Finding the thickness of a film with (311) faces that gives Ir (fcc) a chosen mean nearest-neighbour distance

The task is to find the thickness of a film with (311) faces at which Ir (fcc) has a mean nearest-neighbour distance of 2.6439 Å, within 0.0040 Å. The calculations are carried out with r2SCAN in the unnamed plane-wave code. Calculations are possible at 3.5, 6.9, 10.4 and 13.9 Å, but not at any setting in between.

Starting at 3.5 Å, we obtain 2.5425 Å. At the extreme setting the value is too low. With no setting further out to try, the search has to continue on the opposite side, and 10.4 Å is the next candidate. Its result is 2.6322 Å. The direction was right but the step too short, so we continue to 13.9 Å, which gives 2.6421 Å. As this falls within the tolerance, we stop the search, having made three runs in total.